Determination of the biaxial strain in the (001) plane at which AlP (zinc blende) attains a specified mean nearest-neighbour distance

The mean nearest-neighbour distance of AlP (zinc blende) is to be brought to 2.345 Å, within 0.001 Å, by adjusting the biaxial strain in the (001) plane. Each run is a PBEsol+D3(BJ) calculation in GPAW 26.7.0. Only the settings -1.2, 0, +1.2 and +2.4 % may be used for the runs.

The first calculation, at 0 %, yields 2.353 Å. Given that stretching a crystal usually moves its atoms apart, a value that is too high points towards -1.2 %. The run at that setting gives 2.344 Å. The result meets the target within the tolerance, and the search stops here, after two runs.